For InBP2 (P-4m2), the aim is to find the biaxial strain in the (001) plane at which the mean nearest-neighbour distance becomes 2.2130 Å, within 0.0020 Å. This was done with LAK, using VASP 6.6.1. Keep in mind that we can run it at 0, +1, +2 and +3 %, and at no other setting.

Starting at +2 %, the result was 2.2264 Å. Up to now the value is too high. It is known that stretching a crystal usually moves its atoms apart. Following that, the search moves on to +1 %, where the result is 2.2142 Å. This result is close enough to 2.2130 Å, so no further runs are needed. The search took two runs in total.